## Matching a given elastic constant C33 among crystals of space group P-6m2

Among 12 crystals of space group P-6m2, the one with an elastic constant C33 of 722 GPa, within 20 GPa, is sought. Candidates are calculated one after another with PET-OMAD-S, using UPET 0.3.1.

The mean nearest-neighbour distance of each candidate, known from earlier calculations, is listed in the following table.

```
candidate,mean nearest-neighbour distance (Å)
Nb4PC2S,2.292
Al4P2S3,2.395
GaIr2Bi,2.612
Al3Ag,2.800
Pt2SnBi,2.742
Ta3VN4,2.166
TiRuWC,2.244
Al3Ni,2.542
Sc2TaNbN4,2.192
Ta2NbP3,2.519
ScTi6Ta,2.864
TaVN2,2.117
```

The choice was guided by a trend found in earlier results for crystals of space group P-6m2: where the mean nearest-neighbour distance is larger, the elastic constant C33 is mostly lower.

The first candidate is ScTi6Ta, with a calculated elastic constant C33 of 200 GPa.

To raise the result, a candidate with a smaller mean nearest-neighbour distance is selected: Sc2TaNbN4 (2.192 Å), giving 484 GPa.

The result lies below the target, so TaVN2, whose mean nearest-neighbour distance is smaller at 2.117 Å, is calculated next. It yields 750 GPa.

A linear estimate from the last two results places the target near a mean nearest-neighbour distance of 2.125 Å. The closest remaining candidate is Ta3VN4 (2.166 Å), which gives 734 GPa.

As the result lies within the tolerance, the search ended with this crystal.